Which number of layers brings the band gap of BN (Fmm2) to 4.14 eV, within 0.03 eV? The answer is sought with rev-vdW-DF2 in Quantum ESPRESSO 7.5. Calculations are available only at the following settings: 1, 2, 3 and 4 layers.

At 3 layers, the result is 3.83 eV. This is too low, and one run does not show which way to go. A second run at 1 layer gives 4.38 eV. The target lies between the results at 1 layer and 3 layers, so 2 layers comes next. It gives 4.12 eV. The run at 2 layers gives 4.12 eV, which meets the target. That ends the search after three runs.